**Selecting from crystals that contain bismuth by density**

Among 10 crystals that contain bismuth, the search looks for a density of 6.738 g/cm³, within 0.100 g/cm³. Each candidate receives its own calculation with PBE in VASP.

The table below gives the known mean atomic mass for all candidates.

```json
[
  {"candidate": "Ag3BiSe3 (R3c)", "mean atomic mass (u)": 109.9},
  {"candidate": "CoNiSi2Bi2 (R3m)", "mean atomic mass (u)": 98.6},
  {"candidate": "Pt4PbBi2Sb (Pmm2)", "mean atomic mass (u)": 190.9},
  {"candidate": "CoBiTe (P2/m)", "mean atomic mass (u)": 131.8},
  {"candidate": "GeBi2Te2S2 (R-3m)", "mean atomic mass (u)": 115.7},
  {"candidate": "LaMnBiAs (I4/mmm)", "mean atomic mass (u)": 119.4},
  {"candidate": "ZnBi3N (Pm-3m)", "mean atomic mass (u)": 141.3},
  {"candidate": "LaGa2BiO6 (P-3m1)", "mean atomic mass (u)": 58.3},
  {"candidate": "Bi4Sb (I4/mmm)", "mean atomic mass (u)": 191.5},
  {"candidate": "HgBiO2 (P4mm)", "mean atomic mass (u)": 110.4}
]
```

Earlier results for crystals that contain bismuth show that those with a higher mean atomic mass mostly have a higher density. This guides the choice of candidates.

The first candidate is Pt4PbBi2Sb. Its density is 13.782 g/cm³. That is too high, so the next candidate has a lower mean atomic mass: LaGa2BiO6, with a mean atomic mass of 58.3 u. It gives 6.804 g/cm³. This crystal meets the target of 6.738 g/cm³, so no further candidate follows.